How to tune the minimum direct gap of AlAgS2 (P6_3/mmc) through the biaxial strain in the (0001) plane

We look for the biaxial strain in the (0001) plane at which AlAgS2 (P6_3/mmc) has a minimum direct gap of 3.496 eV. A result within 0.020 eV of this counts as a match. All runs use DSH in the unnamed code. The crystal structures used here were relaxed beforehand with a different method, r2SCAN. It helps to know from the start that runs are possible only at 0, +1, +2 and +3 % and at no setting in between.

We begin at 0 %. This first run gives 3.128 eV. A value that is too low at an extreme setting narrows the search a good deal: only the settings on one side are left. Following this, we move on to +2 %. The calculation gives 3.401 eV.

A linear estimate from the last two runs puts the target at about +2.7 %. The nearest setting we can use is +3 %, which gives 3.507 eV. Because this is within the tolerance, the search is finished after three runs.